The target is an ionisation energy of 5.10 eV, within 0.06 eV. There are 10 films with (11-20) faces to choose from. Candidates are calculated one by one, using PBE+D3(BJ) in VASP 6.6.1. The structures came from an earlier relaxation. That relaxation used PBE. The table below shows the band gap for each candidate. These values come from earlier calculations.

| candidate | crystal structure | film | band gap (eV) |
|---|---|---|---|
| ZnHgSeS(11-20) | P3m1 | 8.3 Å | 1.34 |
| CdZnS2(11-20) | R3m | 4.0 Å | 2.40 |
| Ga2SbAs(11-20) | R3m | 8.5 Å | 0.76 |
| AlInSbP(11-20) | P3m1 | 8.5 Å | 0.94 |
| ZnAlInO4(11-20) | R3m | 8.2 Å | 1.64 |
| ZnHgBiBr(11-20) | P3m1 | 4.7 Å | 1.30 |
| MgCdS2(11-20) | P3m1 | 8.2 Å | 2.49 |
| Cs2O(11-20) | R-3m | 8.5 Å | 0.62 |
| SiGe2C(11-20) | P3m1 | 7.2 Å | 0.21 |
| MgZn2O3(11-20) | P3m1 | 6.5 Å | 1.81 |

The choice is guided by earlier results. In films with (11-20) faces, the band gap and the ionisation energy mostly rise together. A larger band gap points to a higher ionisation energy.

CdZnS2(11-20) is calculated first. The result is 6.09 eV. This lies above the target. A smaller band gap should help. MgZn2O3(11-20) is taken next, with a band gap of 1.81 eV. The result is 5.71 eV. The last two results define a straight line. That line meets the target at a band gap near 0.86 eV. So AlInSbP(11-20) is next, at 0.94 eV. It yields 4.87 eV. A linear estimate from the last two results gives a band gap of about 1.18 eV. ZnHgBiBr(11-20) is nearest among those left. Its band gap is 1.30 eV, and it gives 5.06 eV. This is the crystal we were looking for.